**Finding the biaxial strain in the (0001) plane that gives AlGa5P6 (P3m1) a chosen minimum direct gap**

At what biaxial strain in the (0001) plane does the minimum direct gap of AlGa5P6 (P3m1) reach 2.47 eV, within 0.02 eV? Calculations with GLLB-SC in GPAW answer this. Before these calculations, each structure was relaxed with PBE. Runs are possible only at -1, -0.5, 0, +0.5 and +1 %.

A first calculation at 0 % gives 2.27 eV. That is too low. One run does not show which way to go, so we try −1 %. This gives 2.47 eV. This is within the tolerance. The search ends.